CdHgS2 (P3m1): setting the volume per atom by means of strain along [0001] under uniaxial stress

At which strain along [0001] under uniaxial stress does CdHgS2 (P3m1) attain a volume per atom of 25.22 Å³, within a tolerance of 0.02 Å³? Calculations with Stillinger-Weber in LAMMPS are used to answer this. Runs can be carried out at -2, -1, 0, +1 and +2 % only.

The first run, at 0 %, gives 24.98 Å³. The present value is too low. As stretching a crystal usually gives it more volume, the appropriate next setting is +1 %. The calculation at this setting gives 25.11 Å³. The straight line through the two latest results crosses the target at about +1.8 %. Accordingly, the next run is made at +2 %, the closest available setting. It gives 25.23 Å³. This is sufficiently close to 25.22 Å³, and the search concludes at this point.